# Finding the right strain along [0001] under uniaxial stress for the band gap of Mg2ZnO3 (P-3m1)

We looked for the strain along [0001] under uniaxial stress that brings the band gap of Mg2ZnO3 (P-3m1) to 5.33 eV, with a tolerance of 0.01 eV, using G0W0@PBE in VASP. For the crystal structures we relied on a previous relaxation done with r2SCAN. The runs were limited to -1.6, -0.8, 0, +0.8 and +1.6 %, so no other settings were available to us.

The run at 0 % comes out at 5.22 eV. The value is below the target, but from a single run we do not know in which direction to move. A second run at -0.8 % gives 5.29 eV. Drawing a straight line through the last two results puts the target near -1.26 %, so we ran the closest available setting, -1.6 %, and got 5.34 eV. This meets the target of 5.33 eV within the tolerance, which ends the search.